Here we search 9 crystals of space group P31m for a band gap of 1.6 eV, allowing 0.1 eV either way. Every calculation is a PBE run in ABINIT, made for one candidate before moving on.

The following table lists the volume per atom of the candidates, as found in earlier calculations.

| candidate | volume per atom (Å³) |
|---|---|
| Al5GaN6 | 10.82 |
| Al5InP6 | 21.69 |
| Al3Ga2InP6 | 21.72 |
| Al2GaB3P3N3 | 11.77 |
| Al6PN5 | 11.94 |
| Al3Ga2InAs6 | 24.49 |
| Al6P5N | 18.68 |
| Al5InN6 | 11.42 |
| Al3Ga2InSb6 | 31.04 |

For crystals of space group P31m, earlier results indicate that the band gap is mostly smaller where the volume per atom is larger. We let this steer the search.

Take Al3Ga2InSb6 first. Its calculated band gap is 0.2 eV.

To bring the value up, we move to Al3Ga2InP6, whose volume per atom of 21.72 Å³ is smaller. Its result is 1.6 eV.

This is the crystal we were looking for, so the search ends here.